Screening crystals of three elements for a specified effective hole mass

This record addresses the following question: which of 15 crystals of three elements has an effective hole mass of 1.5 mₑ, within 0.1 mₑ? The effective hole mass is calculated for one candidate at a time with PBEsol in VASP 6.6.1.

For reference, the band gaps of the candidates, taken from earlier calculations, are as follows.

| candidate | structure | band gap (eV) |
|---|---|---|
| NaTlI2 | P4/mmm | 1.819 |
| Be4SO3 | Imma | 3.849 |
| NaNbSe2 | P6_3/mmc | 0.476 |
| Si4GeSn | C222_1 | 0.318 |
| Ta3B3N8 | P-6 | 1.226 |
| NaBiS2 | I4_1/amd | 0.775 |
| Lu3InN4 | I4/mmm | 0.594 |
| AlCuCl4 | P-42c | 2.597 |
| RbKS3 | Cmc2_1 | 1.312 |
| Ga8As5P3 | Amm2 | 0.885 |
| Zn2TeSe | P2 | 0.424 |
| OsAsP | P2/m | 0.605 |
| CaZrO3 | Pnma | 2.334 |
| HfSnO4 | P-42_1m | 2.552 |
| HgPb3S4 | R-3m | 0.479 |

The choice of candidate is guided by earlier results for crystals of three elements: where the band gap is larger, the effective hole mass is mostly larger as well.

The first candidate is NaBiS2, with an effective hole mass of 0.1 mₑ.

This result is too low. A crystal with a larger band gap is therefore next. This is HfSnO4, with a band gap of 2.552 eV. It gives 1.7 mₑ.

A straight line through the last two results puts the target at a band gap of about 2.330 eV. Of the remaining candidates, CaZrO3 comes nearest (2.334 eV) and gives 1.5 mₑ.

This value lies within the tolerance, which identifies the crystal sought. The search stops after three runs.